Among 11 crystals of four elements, the workflow seeks one with an elastic constant C33 within 10.00 GPa of 214.11 GPa, calculating the elastic constant C33 with SevenNet-0 in SevenNet for one candidate at a time.

The mean nearest-neighbour distance of every candidate is known from earlier calculations and is listed below.

```
candidate,structure,mean nearest-neighbour distance (Å)
GeSn3TeS7,R3m,2.5449
Na2TaNbO6,P4/mmm,2.1591
Sc2Al2GeC2,R3m,2.1980
Mg2GeSnO6,R3,1.9792
YNbInC,P6_3mc,2.4929
Li2NbVO6,R3,1.8798
SrHf2PbO6,P4/mmm,2.2440
K2TaVS6,P4/mmm,2.5611
Zr2SiSnO8,I-4m2,1.8598
Zn6TeSeS4,P3m1,2.3971
LaAl2BiO6,P-3m1,1.9803
```

In earlier results on crystals of four elements, mean nearest-neighbour distances and elastic constants C33 mostly move in opposite directions, a larger mean nearest-neighbour distance going with a lower elastic constant C33. The search relies on this.

Starting with Na2TaNbO6, the result is 405.51 GPa.

The result lies above the target, so the search moves to a larger mean nearest-neighbour distance. K2TaVS6, at 2.5611 Å, gives 107.29 GPa.

From a straight line through the last two runs, the target lies near a mean nearest-neighbour distance of 2.4171 Å. Zn6TeSeS4 (2.3971 Å) is nearest among the rest and gives 106.37 GPa.

For Zn6TeSeS4, the result moved the wrong way despite its mean nearest-neighbour distance, so the rule of thumb is not exact. The search goes on. To raise the result, Sc2Al2GeC2 is tried, with a smaller mean nearest-neighbour distance of 2.1980 Å. It gives 214.83 GPa.

This crystal is the match, found after four runs.